Target: a lattice parameter a of 3.9691 Å for NdNi3C (Pm-3m), within 0.0030 Å. The pressure is varied. Runs use SevenNet-l3i5 in SevenNet 0.13.0. Runs are available only at 0, 1.5, 3, 4.5 and 6 GPa.

First run: 0 GPa, giving 4.0103 Å. The value so far is too high. Since pressure usually shortens the lattice parameters, the next setting is 3 GPa. It gives 3.9812 Å. A straight line through the two latest runs meets the target at about 4.2 GPa. At 4.5 GPa, the nearest setting, the run gives 3.9670 Å. That is close enough to 3.9691 Å. Search done after three runs.

All runs are listed below in the order in which they were made.

| pressure (GPa) | a (Å) |
|---|---|
| 0 | 4.0103 |
| 3 | 3.9812 |
| 4.5 | 3.9670 |